To locate the share of Sn replaced by Si that brings the volume per atom of ZnSnP2 (I-42d) to 21.90 Å³ (tolerance 0.20 Å³), we carried out a series of HSE06 calculations with VASP. Calculations are available only at the following settings: 0, 25, 50, 75 and 100 %.

The first setting, 75 %, gives a value of 19.93 Å³. As the result lies below the target and a single run does not indicate which way to proceed, we tried 50 %, which gives 20.82 Å³. Drawing a straight line through the two most recent runs gives an estimate of about 20 %. The nearest setting available is 25 %, which yields 21.79 Å³. The tolerance is thus satisfied, and the search terminates after three runs.